The question here is at which biaxial strain in the (10-10) plane the density of Ga3AlN4 (P3m1) reaches 5.26 g/cm³, within 0.02 g/cm³. We answer it with PBEsol calculations in VASP. The available settings are -2.4, -1.2, 0, +1.2 and +2.4 %, and no others can be run.

The first result, at 0 %, is 5.44 g/cm³. We know that stretching a crystal usually lowers its density. With the current value too high, that points toward +1.2 %, which comes out at 5.36 g/cm³. A linear estimate based on the last two runs lands at about +2.7 %. The run at the nearest setting, +2.4 %, gives 5.27 g/cm³. With that, the result is inside the tolerance and no further runs are needed.